# The biaxial strain in the (001) plane at which Rb2S (antifluorite) reaches a given maximum zone-centre phonon frequency without LO shift

For Rb2S (antifluorite), which biaxial strain in the (001) plane gives a maximum zone-centre phonon frequency without LO shift of 152.2 cm⁻¹, within 0.7 cm⁻¹? Each run is a PBE calculation in Quantum ESPRESSO 7.5. The set of possible settings is fixed. It consists of -3, -2, -1 and 0 %.

First run: -2 %, giving 147.1 cm⁻¹. A second run is needed to find the direction, since the value is too low. At -1 % it gives 142.3 cm⁻¹.

Draw a straight line through the last two results. It meets the target at roughly -3.1 %. Next run: -3 %, giving 151.8 cm⁻¹. This lies within the tolerance. The search ends.

The following table gives each run in the order it was made.

```
strain (%)  max. phonon at Γ, no LO shift (cm⁻¹)
-2                                         147.1
-1                                         142.3
-3                                         151.8
```